Using PBEsol in VASP, the biaxial strain in the (010) plane is varied until the in-plane stress of In2Ni3Bi2 (C2/m) lies within 0.2 GPa of 1.3 GPa. Only the settings -2.4, -1.2, +1.2 and +2.4 % were available for the runs.

With the setting at -2.4 %, the first result is -2.6 GPa.
So far the result is too low, and because more stretching needs more tensile stress, the search moves to +1.2 %. There the calculation gives 1.0 GPa.
Further along in the same direction, the run at +2.4 % gives 1.8 GPa.
None of the settings meets the tolerance. The results for +1.2 % and +2.4 %, which are neighbours, lie on either side of 1.3 GPa. Closest is +1.2 % with 1.0 GPa, and linear interpolation between the two places the target near +1.6 %.